The aim is to find, among 14 films with (11-20) faces that contain copper, a crystal whose work function is 4.7 eV to within 0.1 eV. The work function was computed with PBEsol in Quantum ESPRESSO 7.5, one candidate at a time.

Below, the candidates are listed together with their mean nearest-neighbour distance from earlier calculations.

| candidate | crystal structure | film | mean nearest-neighbour distance (Å) |
|---|---|---|---|
| FeCu(11-20) | R-3m | 8.7 Å | 2.42 |
| Nb2CoCuSn2(11-20) | P3m1 | 6.5 Å | 2.56 |
| NiCuRu2(11-20) | R-3m | 3.9 Å | 2.42 |
| La2CuAgSi2(11-20) | P-6m2 | 8.5 Å | 2.60 |
| CoNiCu(11-20) | P3m1 | 4.9 Å | 2.37 |
| In2NiCu2Au(11-20) | P3m1 | 4.4 Å | 2.55 |
| CdCuSe2(11-20) | R3m | 6.0 Å | 2.39 |
| LaCu2(11-20) | P6/mmm | 8.5 Å | 2.62 |
| Al3CoCu(11-20) | P3m1 | 8.1 Å | 2.40 |
| LaCuO3(11-20) | R-3c | 8.2 Å | 1.97 |
| TaCu(11-20) | R-3m | 8.3 Å | 2.59 |
| Co2NiCu3(11-20) | – | 7 Å, Ni at the surface | 2.37 |
| NbCu(11-20) | NiAs type | 6.0 Å | 2.42 |
| Al5NiCuPt2(11-20) | P3m1 | 8.1 Å | 2.43 |

For films with (11-20) faces that contain copper, earlier results indicate that the work function is mostly smaller where the mean nearest-neighbour distance is larger. The choice of candidates follows this trend.

For the first candidate, Nb2CoCuSn2(11-20), the calculation yields a work function of 4.5 eV. This is too low, so the next candidate should have a smaller mean nearest-neighbour distance. We chose In2NiCu2Au(11-20), with a mean nearest-neighbour distance of 2.55 Å, which gives 4.4 eV. With In2NiCu2Au(11-20), the result went the wrong way, which means the mean nearest-neighbour distance is not all that counts. We nevertheless continue the search. Since the result is too low, we moved to a smaller mean nearest-neighbour distance and calculated Al5NiCuPt2(11-20) (2.43 Å), obtaining 4.6 eV. This crystal therefore meets the requirement, and no further candidates need to be calculated.